I look for the biaxial strain in the plane normal to [001] at which the energy above the undeformed crystal of Pt (fcc) comes to 10 meV/atom, within 1 meV/atom, using r2SCAN in the unnamed plane-wave code. I could only run the calculations at -3, -2.5, -2, -1.5, -1 and -0.5 %.

Starting at -3 %, I get 24 meV/atom.

The last result was too high. Since the energy rises as the crystal is deformed further, the target lies toward -2.5 %, and that run gave 16 meV/atom.

The last step went the right way but not far enough, so I go on to -1.5 %. It gives 6 meV/atom.

The runs at -2.5 % and -1.5 % lie on either side of the target, so I go to -2 % between them and obtain 10 meV/atom.

With this, the search is done. The result is within the tolerance, and it took four runs.

Here is the complete set of runs, in the sequence in which I performed them.

```
strain (%),energy above the undeformed crystal (meV/atom)
-3,24
-2.5,16
-1.5,6
-2,10
```